## Searching among films with (0001) faces for a chosen surface energy

Which of 9 films with (0001) faces reaches a surface energy of 1.1 J/m², within 0.1 J/m²? To answer this, I computed the surface energy of one candidate at a time with LDA in the unnamed code. The mean nearest-neighbour distance of every candidate is known from earlier calculations and is given in the following table.

| candidate | crystal structure | film | mean nearest-neighbour distance (Å) |
|---|---|---|---|
| GeO2(0001) | P3_121 | 5.6 Å | 1.688 |
| Ti2O3(0001) | R-3c | 4.6 Å | 1.849 |
| InMo3Se3(0001) | P6_3/m | 4.5 Å | 2.548 |
| MoSn2(0001) | P6_222 | 9.8 Å | 2.739 |
| Co(0001) | hcp | 13.9 Å | 2.381 |
| Ag(0001) | P6_3/mmc | 11.8 Å | 2.816 |
| ScInO3(0001) | R-3 | 4.7 Å | 1.992 |
| Te(0001) | P3_121 | 6.0 Å | 3.009 |
| Ru3Mo(0001) | P6_3/mmc | 8.6 Å | 2.528 |

Among films with (0001) faces, a larger mean nearest-neighbour distance has in earlier calculations mostly gone together with a lower surface energy, and I relied on this to choose the next candidate.

I began with ScInO3(0001) and found a surface energy of 1.5 J/m².

The value exceeds the target. I therefore chose a candidate with a larger mean nearest-neighbour distance, namely Co(0001) (2.381 Å), and obtained 2.8 J/m².

For Co(0001) the value moved away from the target rather than toward it. The mean nearest-neighbour distance therefore does not account for everything, but I kept using it as a guide. Since the result is above the target, the next candidate was Ag(0001), with a larger mean nearest-neighbour distance of 2.816 Å. This gave 1.1 J/m².

This crystal is therefore the one I was looking for.